### Picking a crystal from crystals that contain lanthanum by its minimum direct gap

Which of these 14 crystals that contain lanthanum has a minimum direct gap of 2.072 eV, within 0.100 eV? I calculated the minimum direct gap with AM05 in VASP 6.6.1, one candidate at a time. I used structures that had already been relaxed with PBE.

The candidates, with their known mean atomic mass:

| candidate | structure | mean atomic mass (u) |
|---|---|---|
| LaAl2GaO6 | R3 | 35.9 |
| LaTlCdMoO6 | F-43m | 64.8 |
| LaGaB2O6 | R3 | 32.6 |
| LaYAl2O6 | R32 | 37.8 |
| LaY2ScO6 | R3 | 45.8 |
| Cs2LaYZn2Te6 | C2/m | 115.8 |
| LaMgTlMoO6 | F-43m | 56.0 |
| LaCuSO | P-6m2 | 62.6 |
| LaZnTlMoO6 | F-43m | 60.1 |
| LaGaBi2O6 | R3 | 72.3 |
| CaLaTlMoO6 | F-43m | 57.5 |
| LaSc2GaO6 | R3 | 39.5 |
| LaGaIn2O6 | R3 | 53.4 |
| La2YAl3O9 | Cmmm | 39.4 |

The choice follows a trend seen earlier among crystals that contain lanthanum, where a higher mean atomic mass mostly goes with a smaller minimum direct gap.

1. The first candidate is LaGaB2O6, and its minimum direct gap comes out as 3.621 eV.
2. Above the target, so I went to a higher mean atomic mass. CaLaTlMoO6 (57.5 u) gives 1.905 eV.
3. By a straight line through the two latest results, the target lies near a mean atomic mass of 55.1 u. So next is LaMgTlMoO6, at 56.0 u: 1.685 eV.
4. For LaMgTlMoO6 the value went the wrong way despite its mean atomic mass. The rule of thumb does not hold every time, and I carried on. To bring the value up I chose LaGaIn2O6, with a lower mean atomic mass (53.4 u). It gives 2.048 eV.

That is close enough to 2.072 eV, so the search ends with this crystal.